**Data for Cs2BrCl (P4/mmm): density against biaxial strain in the (001) plane**

For Cs2BrCl (P4/mmm), the biaxial strain in the (001) plane is to be found at which the density equals 4.27 g/cm³ to within 0.02 g/cm³. The question is answered by calculations with PBEsol, using VASP. No settings other than 0, +1.2, +2.4 and +3.6 % were considered in the calculations.

A first run is made at 0 %. It gives 4.40 g/cm³. The next run used +1.2 %, which gave 4.32 g/cm³. This setting was chosen on the side indicated by physics, since stretching a crystal usually lowers its density and the preceding value was too high. A linear estimate through the last two results gives about +2.0 %. The closest available setting, +2.4 %, is used next and yields 4.24 g/cm³. The closest result, 4.24 g/cm³, was obtained with +2.4 %, but it lies outside the tolerance, as does the result for the other neighbouring setting. Of the two settings, +1.2 % and +2.4 %, neither reaches 4.27 g/cm³, which lies between their results. Linear interpolation gives about +2.0 %.